**Determination of the biaxial strain in the (001) plane that gives Cr3Rh (Pm-3n) a specified volume per atom**

For Cr3Rh (Pm-3n), the biaxial strain in the (001) plane is sought at which the volume per atom equals 12.187 Å³ within a tolerance of 0.020 Å³. The volume per atom is calculated with r2SCAN using the unnamed code. Calculations are available only at -1, -0.5, 0, +0.5 and +1 %.

Starting at 0 %, the calculation gives 12.113 Å³. Stretching a crystal usually gives it more volume, as is known. As the value so far is too low, the search continues with +0.5 %, which produces 12.191 Å³. This satisfies the tolerance. The search therefore ends, having required two runs in total.